Search over share of S replaced by Se for a wanted transverse speed of sound of LaS (rock salt)

Calculations with PBEsol in VASP 6.6.1 were used to find the share of S replaced by Se at which LaS (rock salt) has a transverse speed of sound of 2.52 km/s, within 0.02 km/s. Calculations are restricted to the settings 0, 25, 50, 75 and 100 %, and no others can be run.

A first run was made at 75 % and gave 2.42 km/s. Too low a value was obtained, and one run does not show which way to go. A second run at 25 % gave 2.64 km/s. A straight line through the last two runs reaches the target at about 52 %. The nearest available setting, 50 %, was run next and gave 2.52 km/s. The tolerance is met by this value, so the search was concluded.